The aim is to find the pressure that brings the minimum direct gap of KAgBr2 (P-3m1) to 3.044 eV, to within 0.009 eV. Calculations use r2SCAN in VASP. Only the settings 0, 1, 2 and 3 GPa are available for runs.

First, at 0 GPa: 2.925 eV.

Starting from an extreme setting left just one direction open once the first value proved too low. Next in line is 2 GPa, which yields 3.050 eV.

Target reached: 2 GPa gives 3.050 eV, using two runs in total.

Exactly 3.044 eV should lie near 1.90 GPa, by interpolation between the runs.